The task is to find, among 13 crystals of space group C2/m, one whose mean nearest-neighbour distance equals 1.707 Å to within 0.030 Å. Candidates are calculated one after another with vdW-DF-cx, using SIESTA.

As a guide, the following table gives the mean atomic mass of each crystal, already known.

\begin{tabular}{lr}
\hline
candidate & mean atomic mass (u) \\
\hline
Al5InN6 & 27.81 \\
Al4Ni3 & 40.57 \\
GaInO3 & 46.51 \\
Li5NbO5 & 18.87 \\
InS & 73.44 \\
Hg2Pb3Te5 & 166.08 \\
AgAuPd2 & 129.42 \\
Na2CO3 & 17.66 \\
Li5TaO5 & 26.88 \\
ScFeBi2O6 & 61.48 \\
Li3Al2GaO6 & 20.04 \\
TiTa4WC6 & 85.63 \\
HfSnPb2O6 & 80.76 \\
\hline
\end{tabular}

Previous results for crystals of space group C2/m reveal that the mean atomic mass and the mean nearest-neighbour distance tend to rise together, those with a higher mean atomic mass mostly having a larger mean nearest-neighbour distance. This helps to narrow the search.

The first candidate is Li3Al2GaO6, whose mean nearest-neighbour distance comes out as 1.986 Å.

With the value above the target, Na2CO3 is chosen for its lower mean atomic mass of 17.66 u. Its result is 1.688 Å.

That matches the target of 1.707 Å, so this crystal is the one being looked for.